Calculations with PBEsol in VASP were made to find at which share of Li replaced by Mg the lattice parameter a of Li2Fe2AsP (P4mm) would come to 3.74 Å, with a tolerance of 0.01 Å. No settings other than 0, 6.25, 12.5 and 25 % could be used for the runs.

At 12.5 %, the first calculation yielded 3.72 Å.

As the result lay below the target and the direction was not yet known, a second run was made at 0 %. This gave 3.69 Å.

The last two runs, joined by a straight line, pointed to about 20.8 %. The next run was therefore made at 25 %, the nearest setting available, and gave 3.75 Å.

Since the value was within the tolerance, the search concluded, having required three runs in all.